The aim is to find, among 13 crystals of space group P-4m2, one with a mean nearest-neighbour distance of 2.328 Å, within 0.060 Å. We calculate the mean nearest-neighbour distance for one candidate at a time with PET-MAD-S 1.6 in UPET 0.3.1. Here is the mean atomic mass of every candidate, known beforehand:

| candidate | mean atomic mass (u) |
|---|---|
| SiGeSn2C4 | 48.27 |
| Al3InSb4 | 85.35 |
| KIn3Sb2Te2 | 110.28 |
| W7Mo | 172.85 |
| Ga3InP4 | 55.99 |
| Ba2HI2F | 91.41 |
| CdPbAs2 | 117.36 |
| RbK3Bi8 | 156.22 |
| Mg2TeSe | 63.80 |
| SrCa3Hg2Sn2 | 105.81 |
| HgPbS2 | 117.98 |
| GeSiC2 | 31.18 |
| TiSiC2 | 24.99 |

Among crystals of space group P-4m2, a higher mean atomic mass has mostly gone with a larger mean nearest-neighbour distance in earlier results, and the search uses that as a guide.

We start with TiSiC2, which gives 1.936 Å.

Too low. We move to a higher mean atomic mass and try Mg2TeSe (63.80 u), which gives 2.652 Å.

From the last two results, a straight line suggests a mean atomic mass of roughly 46.24 u. We try SiGeSn2C4 (48.27 u), the nearest remaining, and get 2.019 Å.

Drawing a straight line through the last two points, the target should sit near a mean atomic mass of 55.85 u. Ga3InP4 is nearest among those left, with 55.99 u, and comes out at 2.391 Å.

This search comes up empty. The results from four runs and the selection rule put the wanted mean atomic mass between 48.27 u and 55.99 u, and no remaining candidate has a value in that span. For reference, the closest was Ga3InP4 at 2.391 Å.